This brief records a search among 11 crystals of space group I-42m that contain nitrogen for a shear modulus of 65.94 GPa (tolerance 3.00 GPa). Each candidate is calculated in turn with UPET at the PET-OMat-S level. For each candidate, the mean nearest-neighbour distance has already been calculated. These values are as follows.

| candidate | mean nearest-neighbour distance (Å) |
|---|---|
| Al2GaBN4 | 1.7349 |
| HfZnGa2N4 | 2.0046 |
| AlFe6PN2 | 1.9906 |
| BeAl2SiN4 | 1.8061 |
| Al2Ga2P3N | 2.1399 |
| Al2Ga2PN3 | 2.0133 |
| K2Li2HfTiN4 | 2.1761 |
| Al4Ga4P3N5 | 2.0495 |
| ZnGa2SnN4 | 2.0055 |
| AlFe6AsN2 | 2.0124 |
| AlGaIn10N12 | 2.1235 |

Previous calculations on crystals of space group I-42m that contain nitrogen show that a lower shear modulus is mostly found together with a larger mean nearest-neighbour distance. The next candidate is chosen with this in mind.

1. Calculation begins with AlFe6PN2, which gives 75.77 GPa.
2. The value lies above the target. Moving to a larger mean nearest-neighbour distance, the next choice is Al2Ga2PN3 (mean nearest-neighbour distance: 2.0133 Å), with the result 82.34 GPa.
3. The value for Al2Ga2PN3 runs counter to the rule of thumb, moving away from the target. Mean nearest-neighbour distance is therefore not the sole guide, and further candidates are considered. Being too high, the last result points to a larger mean nearest-neighbour distance. AlGaIn10N12, with 2.1235 Å, is calculated next and gives 60.88 GPa.
4. Since the value falls short of the target, the next candidate has a smaller mean nearest-neighbour distance. This is Al4Ga4P3N5 (2.0495 Å), which yields 68.22 GPa.

This candidate satisfies the target within the tolerance, which completes the search after four runs.